Among 12 crystals of space group P4/mmm, which one has a mean nearest-neighbour distance equal to 2.62 Å, to within 0.03 Å? We answer this by calculating the mean nearest-neighbour distance of candidates in turn, using MACE-MPA-0 in MACE. We start from the following table, which gives the known mean atomic mass of each candidate.

```json
[
  {"candidate": "LaInN2", "mean atomic mass (u)": 70.44},
  {"candidate": "ScHfCu2", "mean atomic mass (u)": 87.63},
  {"candidate": "WMoSi2Ge2", "mean atomic mass (u)": 80.20},
  {"candidate": "CuPbO2", "mean atomic mass (u)": 75.69},
  {"candidate": "CrAlNi6", "mean atomic mass (u)": 53.89},
  {"candidate": "CuMo", "mean atomic mass (u)": 79.75},
  {"candidate": "Al5Ag", "mean atomic mass (u)": 40.46},
  {"candidate": "KNaAu2", "mean atomic mass (u)": 114.01},
  {"candidate": "Ba2ZrPbO6", "mean atomic mass (u)": 66.91},
  {"candidate": "Ba2AlSbO6", "mean atomic mass (u)": 51.94},
  {"candidate": "SrTiAl2O6", "mean atomic mass (u)": 28.54},
  {"candidate": "InAu6Sn", "mean atomic mass (u)": 176.92}
]
```

In earlier results for crystals of space group P4/mmm, those with a higher mean atomic mass have mostly had a larger mean nearest-neighbour distance, so we choose candidates with this in mind. We begin with LaInN2, and its mean nearest-neighbour distance is found to be 2.53 Å. That is too low, so we turn to a crystal with a higher mean atomic mass: CuMo, whose mean atomic mass is 79.75 u. It gives 2.60 Å. This is the crystal we were looking for, so the search ends here.